Using PBEsol in Quantum ESPRESSO, we look for the pressure at which the change in volume per atom of GaN (zinc blende) equals -1.0 % to within 0.1 %. Keep in mind that calculations are available only at 2, 4, 6 and 8 GPa, so the answer has to be one of these settings.

Starting at 8 GPa, we find -3.8 %. A value that is too low at an extreme setting leaves only one direction open. Accordingly, 4 GPa was examined next, and it gave -2.0 %. Fitting a straight line to the last two results suggests 1.8 GPa. Rounding to the nearest available setting, we run 2 GPa and get -1.0 %. That is within the tolerance, which ends the search after three runs.